# BaSrHfTiO6 (I-4): finding the biaxial strain in the (110) plane that gives the wanted minimum direct gap

Goal for BaSrHfTiO6 (I-4): find the biaxial strain in the (110) plane that gives a minimum direct gap of 2.459 eV, to within 0.006 eV. Runs are done in GPAW at the PBEsol level. We can set up runs at -2, -1, 0, +1 and +2 % and at no other setting.

Beginning with 0 %, the value comes out at 2.576 eV. Since the value is too high and the trend is unknown, a test run follows at -2 %: 2.587 eV. Since the value moved away from the target, +2 % on the opposite side is tried: 2.458 eV. Close enough to 2.459 eV. Stopped after three runs. Interpolation between the runs puts exactly 2.459 eV at about +1.98 %.